Calculations with PET-OMAD-S in UPET 0.3.1 are used to identify which of 16 crystals of space group Pm-3m reaches a mean nearest-neighbour distance of 2.226 Å, within 0.030 Å, by taking the candidates one at a time. Each candidate's mean atomic mass, known beforehand, appears in the table that follows.

| candidate | mean atomic mass (u) |
|---|---|
| CaPb3Se4 | 122 |
| CaZn3O4 | 38 |
| K3IO | 52 |
| Li3AgBr4 | 56 |
| Sr3CaS4 | 54 |
| LaY3Se4 | 90 |
| Li4I3Br | 61 |
| ScTi3N4 | 31 |
| Sc4SeN3 | 38 |
| La4TeS3 | 97 |
| Hf3InN4 | 88 |
| Li3AgCl4 | 34 |
| Ca3GeN | 41 |
| Sc3GaSi | 47 |
| ZrTi3C4 | 35 |
| InNi3N | 61 |

For crystals of space group Pm-3m, earlier results suggest that the mean atomic mass and the mean nearest-neighbour distance tend to rise together: a higher mean atomic mass mostly comes with a larger mean nearest-neighbour distance. This guides the choice of candidates.

The first candidate is La4TeS3, and its mean nearest-neighbour distance comes out as 2.999 Å. Since the value lies above the target, we turn to a crystal with a lower mean atomic mass, namely ZrTi3C4 with 35 u, and obtain 2.205 Å. This is within the tolerance around the target of 2.226 Å, so the crystal sought has been found.